Question: at which share of Zn replaced by Hg does the lattice parameter c of ZnTe (P6_422) reach 9.745 Å, within 0.040 Å? Calculations with PET-OMat-S in UPET answer it. Runs are possible only at 0, 33.3, 66.7, 83.3 and 100 %.

The first run, at 83.3 %, gives 10.331 Å.

This is above the target. With a single run the direction is unclear, so 33.3 % is tried next: 9.990 Å.

The step helped but was too small, so 0 % is tried next and gives 9.744 Å.

The target, 9.745 Å, is reached within tolerance, so the search ends here after three runs.

In order of execution, the runs described above were:

```
share replaced (%)   c (Å)
83.3                10.331
33.3                 9.990
0                    9.744
```